At which biaxial strain in the (001) plane does the density of Ba2SrTi3O9 (Cm) come to 5.43 g/cm³, within 0.01 g/cm³? Calculations with SevenNet-l3i5 in SevenNet answer this. The settings that can be run are 0, +0.75, +1.5 and +2.25 %, and nothing in between.

The search begins at 0 %, which gives 5.47 g/cm³. So far the result is too high, and it is known that stretching a crystal usually lowers its density. The search therefore continues with +1.5 % and obtains 5.37 g/cm³. Drawing a straight line through the last two results gives an estimate of about +0.60 %. We run at +0.75 %, the nearest available setting, and get 5.42 g/cm³. This meets the target: at +0.75 % the value is 5.42 g/cm³, close enough to 5.43 g/cm³, after three runs in total.